**Choosing among crystals that contain vanadium to match a set density of states near the Fermi level**

The aim is to find a crystal among 9 crystals that contain vanadium whose density of states near the Fermi level is 0.514 states/eV per atom, accurate to 0.007 states/eV per atom. Candidates are run one at a time with PBE in Quantum ESPRESSO 7.5.

We already have the volumes per atom of all the candidates from earlier work:

```
candidate  structure  volume per atom (Å³)
Zr3VCN3         Amm2                  11.6
HfVSi4          Amm2                  14.8
Ta2V2WC5        R-3m                  10.2
VAl2          P6/mmm                  14.8
Ti2V2CN           Pm                  11.7
VMoN2           P3m1                   9.4
VSi2          P6_422                  12.8
VWN2           P-6m2                   9.5
Nb2V2WC5        R-3m                  10.2
```

The choice is guided by earlier results for crystals that contain vanadium, in which candidates with a larger volume per atom mostly have a higher density of states near the Fermi level. A first calculation, for VWN2, yields a density of states near the Fermi level of 0.494 states/eV per atom. Too low, then, so we look for a larger volume per atom and pick Ta2V2WC5 (10.2 Å³). The result is 0.517 states/eV per atom. With 0.517 states/eV per atom, Ta2V2WC5 meets the target of 0.514 states/eV per atom, after two runs in total.